Question: which share of Ti replaced by Sc gives Ti (hcp) a density of 4.5 g/cm³, to within 0.1 g/cm³? Runs with UPET at the PET-OMAD-S level settle it. The calculations are limited to 0, 12.5, 50, 87.5 and 100 %.

First result: 4.8 g/cm³, at 0 %. Since the first run was already at an end of the range and came out too high, all remaining settings lie on one side. 50 % is next and gives 3.9 g/cm³.

From a straight line through the last two runs, the estimate is 17 %. The run at 12.5 %, nearest to it, gives 4.5 g/cm³. That matches 4.5 g/cm³ within tolerance, so the search stops here, after three runs.